The thickness of a film with (110) faces is sought at which InP (zinc blende) has an electron affinity of 3.834 eV within 0.030 eV. Each run is a PBE calculation in SIESTA. Runs can be performed at 4.2, 8.4, 12.6 and 16.8 Å and at no other setting.

A first run at 16.8 Å yields 4.102 eV. The first run used an extreme setting and gave a value that is too high, which leaves settings on one side only. The next is 8.4 Å, giving 3.814 eV. With 3.814 eV at 8.4 Å, the target is reached after two runs.